Out of 12 calcium-doped crystals that contain oxygen, the goal is one with a change in volume per atom of 2.958 %, within 0.200 %. Candidates are calculated one after another with PBEsol in the unnamed plane-wave code.

The distance to the site's neighbours of every candidate is available from previous calculations, listed below.

```
candidate  crystal structure                      defect  mean distance to neighbours (Å)
SrTiO3                I4/mcm  Ca-doped, cell of 40 atoms                            2.724
La2MgMnO6                R-3  Ca-doped, cell of 40 atoms                            2.174
SrSiO3      cubic perovskite  Ca-doped, cell of 40 atoms                            2.549
KSbO3                    R-3  Ca-doped, cell of 40 atoms                            2.569
Sr2LaRuO6                R-3  Ca-doped, cell of 40 atoms                            2.281
Sr3V2O8                 R-3m  Ca-doped, cell of 52 atoms                            2.466
MgO2                    Pa-3  Ca-doped, cell of 48 atoms                            2.274
YNbO4                   P2/c  Ca-doped, cell of 24 atoms                            2.409
Ba2Nb5O9              P4/mmm  Ca-doped, cell of 32 atoms                            2.883
Ga2O3                   C2/m  Ca-doped, cell of 30 atoms                            2.128
NiO                     R-3m  Ca-doped, cell of 28 atoms                            2.238
Na3AgO2                 Ibam  Ca-doped, cell of 24 atoms                            2.299
```

Looking at earlier results for calcium-doped crystals that contain oxygen, the ones with a larger distance to the site's neighbours mostly show a smaller change in volume per atom, so the distance to the site's neighbours serves as a guide in the choice.

1. The calculation for Ca-doped Ba2Nb5O9, the first candidate, gives -0.942 %.
2. The result is below the target, so I moved to a crystal with a smaller distance to the site's neighbours, namely Ca-doped YNbO4 (2.409 Å). That gives 0.885 %.
3. We are below the target, so I chose Ca-doped Ga2O3, which has a smaller distance to the site's neighbours (2.128 Å). The calculation gives 4.023 %.
4. Fitting a straight line to the last two results gives a distance to the site's neighbours of about 2.223 Å. The remaining candidate closest to that is Ca-doped NiO (2.238 Å), and it comes out at 2.982 %.

So this crystal is the one, found after four runs.